The question in this section is which of 11 crystals of space group Amm2 that contain oxygen has a Young's modulus of 214 GPa, to within 7 GPa. The Young's modulus was calculated one candidate at a time with PBE in the unnamed plane-wave code.

For each of the candidates, the formation energy is known from previous calculations. These values are given below.

\begin{tabular}{lr}
\hline
candidate & formation energy (eV/atom) \\
\hline
MgZnSn4O10 & -1.68 \\
MgZnSi4O10 & -2.37 \\
TaAlPb2O6 & -2.18 \\
Rb3KNiHgO4 & -1.10 \\
IrMoO5 & -1.29 \\
MgZnGe4O10 & -1.66 \\
Sr2ZrTiO6 & -3.18 \\
MgZnCd2S2O2 & -1.17 \\
RbK3Ni2O4 & -1.15 \\
NbAlPb2O6 & -2.10 \\
Ti2Pb2SO5 & -2.07 \\
\hline
\end{tabular}

Among crystals of space group Amm2 that contain oxygen, previous results show that the Young's modulus is mostly lower where the formation energy is higher, so the choice was guided by the formation energy. The first candidate is MgZnSn4O10, and its Young's modulus comes out as 144 GPa. The result falls short of the target, so MgZnSi4O10 was chosen for its lower formation energy (-2.37 eV/atom). It gives 210 GPa. As this falls within the tolerance, this crystal is the one sought, and no further crystals were examined.